Target: a mean nearest-neighbour distance of 1.97 Å ± 0.02 Å for BP (zinc blende), by adjusting the share of B replaced by Ga. Calculations: PBEsol, VASP 6.6.1. Runs are only possible at the settings 0, 25, 50, 75 and 100 %.

Starting at 50 %, the result is 2.10 Å. The result lies above the target. To find the direction, a second run at 75 % follows, giving 2.15 Å. The result moved away from the target, and the next run goes the other way, to 25 %. It gives 2.04 Å. The last step went the right way but not far enough, so the next run is at 0 %. It gives 1.96 Å. This matches the target of 1.97 Å within tolerance. The search stops after four runs.